For NbReSe2S2 (P-6m2), the strain along [1-100] under uniaxial stress is varied until the transverse strain comes to −0.507 % within 0.060 %, with each run calculated by r2SCAN+D3(BJ) in GPAW. Runs are possible only at the following settings: -2, -1, +1 and +2 %.

The search begins at −1 %, which gives 0.373 %.

At present the value is too high. Physics tells us that a crystal that is stretched in one direction usually shrinks across it, so +2 % comes next. Its result is −0.541 %.

Here the result falls within the tolerance around the target −0.507 %, and the search ends.